### Screening crystals of space group R-3m for a target band gap

A band gap of 0.97 eV, with a tolerance of 0.05 eV, is to be found among 9 crystals of space group R-3m. Each candidate is calculated separately with WC in GPAW. Structural relaxation was done separately with PBEsol, and the relaxed structures were used as input.

Values of mean atomic mass are known in advance for all candidates and are shown below.

```
candidate   mean atomic mass (u)
B                          10.81
Ba2AsCl                    96.26
Ba2PCl                     85.27
Nb7Fe6                     75.80
Ba2N                       96.22
AlNi2PtIr4                138.54
KInS2                      54.51
KAsS2                      44.53
Ba2NCl                     81.03
```

For crystals of space group R-3m, earlier results show that a higher mean atomic mass mostly goes with a smaller band gap. This was used to guide the choice.

The search begins with KInS2. Its band gap comes out as 1.94 eV.

To bring the result down, Ba2AsCl was tried, having a higher mean atomic mass of 96.26 u. It gives 0.96 eV.

This crystal is thus the one that was sought, found after two runs.